The band gap of SrSiO3 (cubic perovskite) as a function of biaxial strain in the (001) plane

For SrSiO3 (cubic perovskite), which biaxial strain in the (001) plane brings the band gap to 6.45 eV, give or take 0.01 eV? We find out by running r2SCAN0 in VASP. Only the settings -1.5, -1, -0.5 and 0 % can actually be computed here.

Our first calculation is at 0 %, and it gives 6.32 eV.

We started at the edge of the range and landed too low. From here the search can only go one way, so we try -0.5 %. This gives 6.38 eV.

A linear estimate from the last two points puts the target near -1.08 %, so we run at -1 %, the closest setting, and get 6.45 eV.

That meets the target, so we stop after three runs.

The following table gathers the runs discussed above and keeps the order in which they were run.

```
strain (%)  band gap (eV)
0                    6.32
-0.5                 6.38
-1                   6.45
```